The question for Ag (fcc) is at which pressure its volume per atom reaches 16.23 Å³, within 0.05 Å³. We answer it with PET-OMAD-S calculations in UPET. Keep in mind that the calculations can only be done at 0, 3, 6 and 9 GPa.

First up is 9 GPa, giving 15.52 Å³. So far the result is too low. We know that pressure lowers the volume per atom, so that points to 6 GPa as the next setting. It gives 15.87 Å³. A linear estimate from the last two points puts the target near 2.9 GPa, so we run the closest setting, 3 GPa, and get 16.21 Å³. The search ends here, since this is within the tolerance. Total: three runs.